Calculations with MACE-MPA-0 in MACE 0.3.16 are used to find at which pressure the density of TaNbC2 (P-3m1) equals 9.51 g/cm³, within 0.02 g/cm³. Calculations are available only at 0, 4, 8, 12 and 16 GPa.

The calculation at 0 GPa, the first in the series, gives 9.41 g/cm³. The value found up to this point is too low. Pressure raises the density, so the search moves to 4 GPa, where the result is 9.52 g/cm³. The result is within the tolerance, and with that the search is complete after two runs. Between the runs, a value of exactly 9.51 g/cm³ would lie at roughly 3.64 GPa.